**Finding a target bulk modulus within crystals of two elements**

One candidate at a time, LDA calculations in Quantum ESPRESSO give the bulk modulus of 9 crystals of two elements until one reaches 67.95 GPa, within 9.00 GPa.

Earlier calculations give the volume per atom of each candidate:

```
candidate    structure  volume per atom (Å³)
GaAs       zinc blende                  22.0
SiO2            rutile                   7.6
TiRe         CsCl type                  14.3
SrCl2         fluorite                  26.2
BaCl2         fluorite                  30.3
AlPt         CsCl type                  14.0
BeTe       zinc blende                  21.5
Mg3Sb       Cu3Au type                  21.5
ScCd         CsCl type                  20.2
```

Among crystals of two elements, those with a larger volume per atom mostly have a lower bulk modulus, according to earlier results. The choice follows that.

1. A first run on SrCl2 returns a bulk modulus of 44.23 GPa.
2. Too low. A crystal with a smaller volume per atom comes next: GaAs, at 22.0 Å³. It gives 75.14 GPa.

Done in two runs: this crystal is the one that was looked for.